The target is a density of 10.09 g/cm³ for Co2Mo (cubic Laves), with a tolerance of 0.01 g/cm³. The setting varied is strain along [001] under uniaxial stress, and each point is calculated with PBEsol in GPAW. Only -0.75, 0, +0.75 and +1.5 % can be used as settings for the runs.

We start at 0 % and obtain 10.13 g/cm³.

The current value is too high. It is known that stretching a crystal usually lowers its density. Accordingly, +0.75 % comes next and yields 10.10 g/cm³.

The value of 10.10 g/cm³ at +0.75 % is within tolerance, so the search stops after two runs.